For MoAsBr (R3m) we search for the pressure that gives a band gap of 0.379 eV within 0.005 eV. Each run is an LDA calculation in VASP. Runs are possible only at 0, 0.5, 1 and 2 GPa.

At 0 GPa the result is 0.405 eV.

Because the first run already used an extreme setting and its value was too high, the search can only move in one direction. We tried 1 GPa next, which gives 0.354 eV.

The linear estimate from the two latest results is about 0.51 GPa. At 0.5 GPa, the nearest available setting, the result is 0.378 eV.

That meets the target of 0.379 eV within the tolerance, so no further runs are needed.

For reference, here are all the runs from this entry, in the order they were done.

| pressure (GPa) | band gap (eV) |
|---|---|
| 0 | 0.405 |
| 1 | 0.354 |
| 0.5 | 0.378 |